### A search among crystals that contain magnesium for a chosen formation energy

SevenNet-l3i5 calculations in SevenNet, done one candidate at a time, are used to find which of 14 crystals that contain magnesium has a formation energy within 0.060 eV/atom of −1.328 eV/atom. For all candidates, the mean atomic mass is known in advance:

```
candidate,structure,mean atomic mass (u)
MgZnF4,I4_1md,28
MgZn4O5,P6_3mc,37
MgZnCd4O6,Cm,53
Mg6SiO8,P6_3mc,20
MgZn5O6,Cm,37
Mg2CdO3,Immm,35
Mg6Te4SeS,P3,64
MgCd3O4,Cm,53
MgHfAs2,I-42d,88
Mg3Cd3SeS5,P3m1,54
Mg2Ni,P6_222,36
MgSn2TeO6,Fm-3m,49
Mg2Cd3O5,C2/m,47
MgHgTe2,R3m,120
```

The choice is guided by earlier results for crystals that contain magnesium, in which a higher mean atomic mass mostly goes with a higher formation energy.

1. Mg6SiO8 is the first candidate. Its result is −2.133 eV/atom.
2. This is too low, so we move to a crystal with a higher mean atomic mass: MgSn2TeO6, with 49 u. It gives −1.353 eV/atom.

The result is within the tolerance, so this is the crystal we were looking for.